For AlBN2 (P-4m2), we look for the biaxial strain in the (001) plane that gives a maximum zone-centre phonon frequency without LO shift of 987.6 cm⁻¹, accepting a deviation of 3.0 cm⁻¹. The runs are done with Quantum ESPRESSO at the LDA level. Keep in mind that calculations are possible at -3.6, -2.4, -1.2 and 0 % and at no other settings.

We begin with 0 %, which yields 952.2 cm⁻¹.

The first run used a setting at one end of the available range, and its result came out too low. Only settings on one side are left to try, so the next run uses -1.2 %. It gives 968.8 cm⁻¹.

Drawing a straight line through the last two results, we expect the target near -2.6 %. The closest setting we can use is -2.4 %. It gives 986.0 cm⁻¹.

With this, the target of 987.6 cm⁻¹ is met within the tolerance, and the search stops.